**Screening films with (110) faces for a specified electron affinity**

Which of 9 films with (110) faces has an electron affinity of 2.2 eV, within 0.1 eV? The electron affinity is calculated with PBEsol in VASP, one candidate at a time. The table gives the band gap of every candidate from earlier calculations.

| candidate | crystal structure | film | band gap (eV) |
|---|---|---|---|
| CaTe(110) | rock salt | 20.0 Å | 1.219 |
| MgV2O6(110) | C2/m | 6.5 Å | 2.541 |
| SnSeS(110) | I4_1md | 7.9 Å | 0.683 |
| PbTe(110) | rock salt | 11.4 Å | 0.248 |
| NaSi2N3(110) | Cmc2_1 | 14.3 Å | 3.172 |
| Pb5TeS4(110) | I4/m | 13.4 Å | 0.788 |
| ZrHfO4(110) | I4_1/a | 3.6 Å | 3.645 |
| La2YCu3O6(110) | C2/m | 3.6 Å | 1.818 |
| ZnSe(110) | zinc blende | 15.9 Å | 1.593 |

For films with (110) faces, earlier results link a larger band gap to a smaller electron affinity in most cases. The choice follows this rule.

1. PbTe(110) is calculated first and gives 4.3 eV.
2. Too high. Next is a crystal with a larger band gap: La2YCu3O6(110), at 1.818 eV. It gives 2.2 eV.

La2YCu3O6(110) meets the target with 2.2 eV, after two runs.